Finding the share of Na replaced by Li that gives Na3Sb (P6_3/mmc) a chosen maximum zone-centre vibration frequency

We want to know the share of Na replaced by Li at which Na3Sb (P6_3/mmc) has a maximum zone-centre vibration frequency of 195.45 cm⁻¹, to within 10.00 cm⁻¹. The runs below were done with PBEsol in GPAW. Keep in mind that runs exist for 0, 33.3, 66.7, 83.3 and 100 % only.

A first calculation at 66.7 % yields 356.20 cm⁻¹.

The result is above the target. A single run does not tell us the direction, so a second one follows at 0 %, giving 199.51 cm⁻¹.

The result lies within the tolerance, and no further runs are needed.